Matching a set lattice parameter c for NbP (I4_1md) by varying the share of P replaced by As

The lattice parameter c of NbP (I4_1md) is calculated at several values of share of P replaced by As with SevenNet-l3i5 in SevenNet, until it reaches 11.47 Å to within 0.01 Å. Results can only be obtained for 0, 25, 50, 75 and 100 %.

A first run at 75 % yields 11.76 Å. This lies above the target. To establish the direction, a second run is carried out at 50 %, which gives 11.68 Å. Continuing in the same direction, the next run at 25 % gives 11.61 Å. This moved towards the target but fell short. A run further on, at 0 %, gives 11.47 Å. This lies within the tolerance, so the search ends here.